For SiGe (P-6m2), which biaxial strain in the (10-10) plane brings the mean nearest-neighbour distance to 2.3289 Å, within 0.0020 Å? Each trial is a Tersoff calculation in LAMMPS. The available settings are -3.6, -2.4, -1.2 and 0 %. There are no runs at any other setting.

First run, at 0 %: 2.3758 Å. We know that stretching a crystal usually moves its atoms apart. With the current value too high, that points to -1.2 %, and the run there gives 2.3596 Å. Draw a straight line through the last two points: it hits the target near -3.5 %. We take -3.6 %, the closest setting, and get 2.3289 Å. Inside the tolerance. The search finishes after three runs.

The table below repeats each run from the text above, in chronological order.

| strain (%) | mean nearest-neighbour distance (Å) |
|---|---|
| 0 | 2.3758 |
| -1.2 | 2.3596 |
| -3.6 | 2.3289 |